Which strain along [001] under uniaxial stress brings the minimum direct gap of RbKCa2F6 (Fm-3m) to its target value

Using PBE in GPAW, we searched for the strain along [001] under uniaxial stress that brings the minimum direct gap of RbKCa2F6 (Fm-3m) to 6.161 eV, with a tolerance of 0.005 eV. The calculations could only be carried out at 0, +1, +2 and +3 %, so the answer has to be read from these settings.

The search opened with a run at 0 %, which gave 6.262 eV. After the first run, made at an extreme of the range, came out too high, the direction of the search was fixed, and the following run at +1 % produced 6.230 eV. A linear estimate from the latest two points places the target at roughly +3.2 %, and the run at the nearest setting, +3 %, returned 6.158 eV. Since this is within the tolerance, the search was complete.